Among 9 crystals that contain niobium, one with a density of 8.383 g/cm³ to within 0.200 g/cm³ is sought. Each candidate in turn is calculated with PBE in VASP 6.6.1. The mean atomic mass of each candidate is already known and is listed below.

```
candidate         mean atomic mass (u)
TaNb2P2C (Cm)                     73.5
TaNbSe5 (Cm)                      95.5
TiNbAl6 (Cmmm)                    37.8
Na2TaNbO6 (P4/m)                  41.6
Zr3NbSi4 (Pmmm)                   59.9
HfNb3N4 (C2/m)                    64.2
SrLiNb2O6 (Cmmm)                  37.6
TaNbAs2O10 (Pm)                   41.7
Nb2O5 (Pmmn)                      38.0
```

Among crystals that contain niobium, a higher mean atomic mass has mostly gone together with a higher density in earlier results, and the choice of candidates follows this trend.

The first candidate is TaNbAs2O10, whose density comes out as 4.955 g/cm³. This is too low, so a crystal with a higher mean atomic mass comes next: TaNb2P2C, with a mean atomic mass of 73.5 u. It gives 8.325 g/cm³. It is thus the crystal that was looked for.